# Target transverse strain of Ca2RuO4 (Cmce): scan in strain along [010] under uniaxial stress

Target: transverse strain of Ca2RuO4 (Cmce) equal to 0.57 % (tolerance 0.05 %). Varied: strain along [010] under uniaxial stress. Method: SevenNet-0, SevenNet 0.13.0. The permitted settings are -1.5, -0.75, +0.75 and +1.5 %. No other values can be requested.

The first run, at +1.5 %, gives −0.54 %. +0.75 % is chosen next. The value so far is too low, and a crystal that is stretched in one direction usually shrinks across it. The run with +0.75 % gives −0.28 %. A linear estimate based on the last two runs gives −1.70 %. The closest available setting is −1.5 %. It yields 0.54 %. This value meets the target within the tolerance, and the search is finished after three runs.

Table of runs, in the order performed:

| strain (%) | transverse strain (%) |
|---|---|
| 1.5 | −0.54 |
| 0.75 | −0.28 |
| −1.5 | 0.54 |